**Which pressure gives ZrSiO4 (I4_1/amd) the wanted band gap**

To find the pressure at which the band gap of ZrSiO4 (I4_1/amd) is 5.93 eV, within 0.07 eV, I ran a series of calculations with r2SCAN in the unnamed plane-wave code. Bear in mind that the calculations can be set up at -1, 0, 3, 7, 15, 30, 50 and 100 GPa and at no other settings.

I started at 0 GPa and got 5.25 eV. Since the result was too low and one point alone gives no direction, I added a run at 15 GPa, which came out at 5.61 eV. A straight line through the last two runs reaches the target at about 28.3 GPa, and the nearest setting available is 30 GPa, which gave 5.90 eV. Since this lies within the tolerance, the search was complete after three runs.